### Finding the strain along [1-100] under uniaxial stress at which GeTe (R3m) has the desired mean nearest-neighbour distance

The aim is to find the strain along [1-100] under uniaxial stress at which the mean nearest-neighbour distance of GeTe (R3m) comes to 2.772 Å, within 0.002 Å. Calculations with r2SCAN in VASP 6.6.1 are used for this. Runs can be carried out at the following settings only: -3, -2, -1 and 0 %.

A first run is made at -1 %. It gives 2.798 Å.

As stretching a crystal usually moves its atoms apart, and the present result is too high, the setting -3 % lies on the appropriate side. Its run gives 2.771 Å.

The target is 2.772 Å, and this result falls within the tolerance. The search ends after two runs.

An interpolation between the runs places the exact target of 2.772 Å at about -2.93 %.